Task: among 12 crystals of space group Cmmm that contain ruthenium, find one with a formation energy of 0.3890 eV/atom to within 0.0500 eV/atom. Candidates are calculated one after another with PET-OMAD-S in UPET. The table below gives the volume per atom of each candidate, taken from earlier calculations.

```json
[
  {"candidate": "SrCaRu4P4", "volume per atom (Å³)": 16.7},
  {"candidate": "TaRu3C4", "volume per atom (Å³)": 10.0},
  {"candidate": "CuRu", "volume per atom (Å³)": 12.8},
  {"candidate": "Ti2NbRu3", "volume per atom (Å³)": 14.6},
  {"candidate": "Al4RuMo", "volume per atom (Å³)": 14.3},
  {"candidate": "Ir3RuSi8", "volume per atom (Å³)": 15.1},
  {"candidate": "Al6CuRu5", "volume per atom (Å³)": 13.1},
  {"candidate": "LaYRu4Si4", "volume per atom (Å³)": 16.8},
  {"candidate": "IrRuMo2Si8", "volume per atom (Å³)": 15.0},
  {"candidate": "Ti2TaRu3", "volume per atom (Å³)": 14.6},
  {"candidate": "TiTa2NbRu4", "volume per atom (Å³)": 15.1},
  {"candidate": "RuMo3Si8", "volume per atom (Å³)": 14.9}
]
```

In earlier results for crystals of space group Cmmm that contain ruthenium, those with a larger volume per atom mostly showed a lower formation energy. So we lean on the volume per atom when choosing.

First candidate: LaYRu4Si4, with a formation energy of −0.8950 eV/atom. Below target. Next is CuRu, with a smaller volume per atom (12.8 Å³). Result: 0.3960 eV/atom. That settles it: this is the crystal we were looking for.